Searching among crystals that contain lead for a chosen maximum zone-centre phonon frequency without LO shift

Among 8 crystals that contain lead, a crystal with a maximum zone-centre phonon frequency without LO shift of 445.92 cm⁻¹ is sought, with a tolerance of 10.00 cm⁻¹. Each candidate is calculated in turn, using PBE+D3(BJ) in VASP.

Earlier calculations provide the mean nearest-neighbour distance of the candidates. The following table summarises them.

| candidate | mean nearest-neighbour distance (Å) |
|---|---|
| TaPbPCl (P3m1) | 2.5404 |
| SnPbSbP (R3m) | 2.6473 |
| SiPbAs2 (R3m) | 2.4576 |
| ZnPbTeSe (Pmm2) | 2.7158 |
| SnPbCl6 (R3) | 2.5220 |
| PbI2 (CdI2 type) | 3.2397 |
| PtPbS4 (P-3m1) | 2.5426 |
| HgPbI4 (R-3m) | 3.1398 |

For crystals that contain lead, earlier results link mean nearest-neighbour distance and maximum zone-centre phonon frequency without LO shift. Those with a larger mean nearest-neighbour distance mostly have a lower maximum zone-centre phonon frequency without LO shift. This relation guides the choice.

The first calculation is for ZnPbTeSe. It yields a maximum zone-centre phonon frequency without LO shift of 203.92 cm⁻¹.

Since the result is too low, SiPbAs2 is chosen next for its smaller mean nearest-neighbour distance of 2.4576 Å. It yields 438.06 cm⁻¹.

With this result, the target of 445.92 cm⁻¹ is met within the tolerance. The crystal sought has thus been found.